Task: among 8 fluorine-doped crystals, find one with a substitution energy of 0.48 eV, within 0.10 eV. Each candidate is calculated separately with PBE+D3(BJ) in VASP 6.6.1.

From earlier calculations, the distance to the site's neighbours is already known for each candidate:

| candidate | crystal structure | defect | mean distance to neighbours (Å) |
|---|---|---|---|
| Mo2SeS3 | P3m1 | F-doped, cell of 24 atoms | 2.29 |
| NbWSe2S2 | P-6m2 | F-doped, cell of 24 atoms | 2.29 |
| HfO2 | CdI2 type | F-doped, cell of 27 atoms | 2.27 |
| AlPS4 | P222 | F-doped, cell of 24 atoms | 2.37 |
| HgO | Pnma | F-doped, cell of 32 atoms | 2.29 |
| CdH2O2 | P-3m1 | F-doped, −1.6% biaxial strain in the (0001) plane, cell of 30 atoms | 1.59 |
| PtRhO4 | P3m1 | F-doped, cell of 24 atoms | 2.22 |
| VWO4 | P-6m2 | F-doped, cell of 24 atoms | 2.12 |

To pick the next candidate, we use a trend seen in earlier results for fluorine-doped crystals: a larger distance to the site's neighbours mostly comes with a lower substitution energy.

1. The search begins with F-doped VWO4, whose substitution energy is 1.49 eV.
2. That is too high, so the next candidate should have a larger distance to the site's neighbours: F-doped Mo2SeS3, with 2.29 Å. It gives 0.04 eV.
3. A straight line through the last two results puts the target at a distance to the site's neighbours of about 2.24 Å. Among the candidates left, F-doped PtRhO4 comes nearest (2.22 Å), and it gives 0.49 eV.

The search among the candidates therefore ends with this crystal, whose result lies within the tolerance.